Goal: the biaxial strain in the (001) plane where MgZnCd2Te4 (I-4)'s in-plane stress comes to -0.445 GPa, within 0.040 GPa. Calculations are done with PET-OMat-S in UPET 0.3.1. Runs are possible only at -1, -0.5, +0.5 and +1 %.

We begin at +1 % and get 0.394 GPa.

The current value is too high. Physics tells us that more stretching needs more tensile stress. This points to +0.5 %, which gives 0.194 GPa.

The last two runs give a straight line. It reaches the target at about -1.10 %. We run at -1 %, the nearest setting, and get -0.427 GPa.

This is within the tolerance of the target value. We stop here after three runs.